Calculations with PBEsol in VASP 6.6.1, one candidate at a time, look for a maximum zone-centre phonon frequency without LO shift of 668 cm⁻¹ within 20 cm⁻¹ among 12 crystals that contain scandium. The bulk modulus of the candidates, from earlier calculations:

| candidate | structure | bulk modulus (GPa) |
|---|---|---|
| ScCu | CsCl type | 97.3 |
| Sc2GaInO6 | P-3m1 | 167.8 |
| ScAgTeS | Pmm2 | 54.1 |
| ScGaB2N4 | P-42m | 235.3 |
| YScAl2O6 | P-3m1 | 194.9 |
| Sc2AlInO6 | R3 | 189.9 |
| Sc3AlN4 | Cmmm | 219.7 |
| Y2ScAlN4 | P-42m | 137.8 |
| Y3Sc2AlN6 | P2/m | 185.6 |
| LuScInN3 | Imm2 | 189.7 |
| YSc2AlN4 | P4/mmm | 193.0 |
| ScNbC2 | R-3m | 239.4 |

Among crystals that contain scandium, those with a higher bulk modulus have mostly had a higher maximum zone-centre phonon frequency without LO shift in earlier results, which guides the search.

1. For YScAl2O6, the first candidate, maximum zone-centre phonon frequency without LO shift is 814 cm⁻¹.
2. The value is above the target, so the next candidate has a lower bulk modulus. This is Sc2GaInO6 (167.8 GPa), which gives 655 cm⁻¹.

This crystal is the one looked for, and the search ends here.